## Dependence of the band gap of WSeS (P3m1) on number of layers

This search determines the number of layers that brings the band gap of WSeS (P3m1) to 1.831 eV (tolerance 0.090 eV). Each run is a PBE+D3(BJ) calculation in GPAW. Runs are available only at 1, 2, 3 and 4 layers.

Run 1 at 4 layers: 0.000 eV.
The first result, obtained at the outermost setting, is under the target. All remaining settings therefore lie in one direction, and the next run, with 2 layers, gives 1.011 eV.
Moving on in the same direction to 1 layer gives 1.788 eV.
This meets the target of 1.831 eV within the allowed deviation. No further runs are needed.

The following table gives every run in the sequence in which it was carried out.

```
layers  band gap (eV)
4               0.000
2               1.011
1               1.788
```